The transverse strain of TaWMo (Fmm2) depends on the strain along [100] under uniaxial stress, and the task is to find the setting at which it equals 0.921 % within 0.090 %. All calculations use PBE in SIESTA 5.4.2. Runs can be carried out only at -3, -1.5, +1.5 and +3 %, so the answer has to be found among these settings.

At -1.5 %, the first run gives a value of 0.446 %. So far the value is too low. Since a crystal that is stretched in one direction usually shrinks across it, the next setting should lie on the side that corrects this, and -3 % was chosen. It gave 0.930 %.

This is within the tolerance, and the search ends here after two runs. If the results are interpolated, the setting for exactly 0.921 % comes out at roughly -2.97 %.